Which of 10 crystals that contain tin has an effective electron mass of 0.26 mₑ, within 0.04 mₑ, is examined here with PBEsol in GPAW, the effective electron mass being calculated for one candidate at a time.

Values of the band gap are available from earlier calculations for all candidates and are collected in the table below.

| candidate | band gap (eV) |
|---|---|
| LaTiAlSnO6 (F-43m) | 1.97 |
| Cs4SnPb3Cl12 (Im-3m) | 1.39 |
| SiGe2Sn3N8 (C2/m) | 1.08 |
| MgZn8SnO10 (P-4) | 0.69 |
| Cs4SnTeS3 (Cc) | 1.67 |
| Si2Ge3SnN8 (C2) | 1.86 |
| Hf2TiSnO8 (P3m1) | 3.81 |
| BaTi2SnO6 (Amm2) | 1.62 |
| Sn2OF5 (C2/m) | 1.87 |
| TiSi2Ge4SnO16 (Pmm2) | 1.65 |

The choice of candidates was guided by earlier results for crystals that contain tin, according to which those with a larger band gap mostly show a larger effective electron mass.

The first candidate is SiGe2Sn3N8, for which an effective electron mass of 0.15 mₑ is obtained. The value is too low, and Cs4SnPb3Cl12, having a larger band gap of 1.39 eV, is therefore examined. It gives 0.23 mₑ. This crystal is therefore the one that was sought, and the search was concluded after two runs.